To find the strain along [0001] under uniaxial stress that brings the mean nearest-neighbour distance of Zn4CdSe4S (R3m) to 2.412 Å (within 0.001 Å), a series of PET-OMAD-S calculations was run in UPET. Runs are available only at -1.5, -0.75, 0, +0.75 and +1.5 %.

Starting at +0.75 % yields 2.427 Å.

The value so far is too high. Since stretching a crystal usually moves its atoms apart, the next run moves to 0 %, which gives 2.422 Å.

A straight line through the last two runs reaches the target at about -1.50 %. The nearest available setting is -1.5 %, which gives 2.412 Å.

This lies within tolerance of the target of 2.412 Å, and the search ends after three runs.